### Finding the thickness of a film with (001) faces that gives AgP2 (P2_1/c) a set mean nearest-neighbour distance

At which thickness of a film with (001) faces does the mean nearest-neighbour distance of AgP2 (P2_1/c) come to 2.249 Å, within 0.001 Å? We find out with MACE-MPA-0+D3(BJ) in MACE. Only a fixed set of settings is available: 3.6, 7.1, 10.7 and 14.2 Å.

We start at 14.2 Å. The result is 2.264 Å. The first run used a setting at one end of the range and gave a value that is too high. Only settings on one side remain. The next run therefore uses 10.7 Å, which gives 2.258 Å. The value moves toward the target but stops short. We push on to 7.1 Å. This gives 2.254 Å. The last step goes the right way but not far enough. We move on to 3.6 Å. It gives 2.249 Å. This lies within the tolerance of the target, so the search ends.